For TaN (NiAs type), the biaxial strain in the (0001) plane yielding a density of 16.042 g/cm³ to within 0.060 g/cm³ is sought. AM05 calculations with Quantum ESPRESSO are used for this purpose. Runs could be performed at -4.5, -3, -1.5 and 0 % only.

A value of 15.681 g/cm³ results from the initial calculation at −1.5 %. Because stretching a crystal usually lowers its density and the current value was too low, −4.5 % was chosen for the next run, giving 16.498 g/cm³. The target is estimated at roughly −2.8 % by a straight line through the last two points. The calculation is performed at the nearest available setting, −3 %, giving 16.081 g/cm³. The search is concluded at −3 %, where 16.081 g/cm³ meets the target. Three runs were performed in total.